This search looks among 12 crystals of 5 elements for one whose elastic constant C12 equals 158.1 GPa, within 5.0 GPa. Candidates are calculated one after the other with MACE-MPA-0 in MACE 0.3.16. The table below lists the volume per atom of each candidate, taken from earlier calculations.

<table>
<tr><th>candidate</th><th>volume per atom (Å³)</th></tr>
<tr><td>LuScAlInO6 (R3)</td><td>11.75</td></tr>
<tr><td>Sr4TaNbAl2O12 (I4/mmm)</td><td>12.49</td></tr>
<tr><td>ZrHfTiGeO8 (I-4)</td><td>10.90</td></tr>
<tr><td>HfSiGeSnO8 (I-4m2)</td><td>11.42</td></tr>
<tr><td>Zn3HgTe2SeS (P3m1)</td><td>27.47</td></tr>
<tr><td>Cu4SiGeSn2O12 (R3)</td><td>10.45</td></tr>
<tr><td>Zr2Ta2PC2N (P4/mmm)</td><td>12.82</td></tr>
<tr><td>CsRbAgAsCl6 (F-43m)</td><td>29.41</td></tr>
<tr><td>Mg2Zn2GeSn3O12 (R3)</td><td>11.40</td></tr>
<tr><td>Zn4Hg4Te3SeS4 (P3m1)</td><td>27.59</td></tr>
<tr><td>KBaZrNbO6 (F-43m)</td><td>14.43</td></tr>
<tr><td>AlGa2BAs2N2 (P3m1)</td><td>14.90</td></tr>
</table>

For crystals of 5 elements, earlier results indicate that the elastic constant C12 is mostly lower where the volume per atom is larger. The search uses this to decide which candidate to try. The first calculation is for HfSiGeSnO8. Its elastic constant C12 comes out as 75.0 GPa. Because the value is too low, the search turns to Cu4SiGeSn2O12, which has a smaller volume per atom (10.45 Å³). The calculation gives 164.9 GPa. To bring the value down, the next candidate should have a larger volume per atom. The choice is Mg2Zn2GeSn3O12, at 11.40 Å³, which gives 129.0 GPa. The result is below the target. The search therefore moves to a crystal with a smaller volume per atom, ZrHfTiGeO8 (10.90 Å³), which gives 158.9 GPa. This value matches 158.1 GPa within the tolerance, so this crystal is the one that was looked for.